## Which biaxial strain in the (100) plane gives KNaHf4Bi2O12 (Pmm2) the wanted strain normal to the plane

Aim: find the biaxial strain in the (100) plane at which KNaHf4Bi2O12 (Pmm2) has a strain normal to the plane of 0.36 %, within 0.08 %. Calculations with SevenNet-l3i5 in SevenNet. Settings that can be run are limited to -1, -0.5, +0.5 and +1 %.

Starting at +1 %, the result is -0.78 %.

Value too low at this point. Because a crystal that is stretched in a plane usually gets thinner across it, the correction points toward -0.5 %. Run at -0.5 %: 0.40 %. The target was 0.36 %, and this result is within tolerance. Done.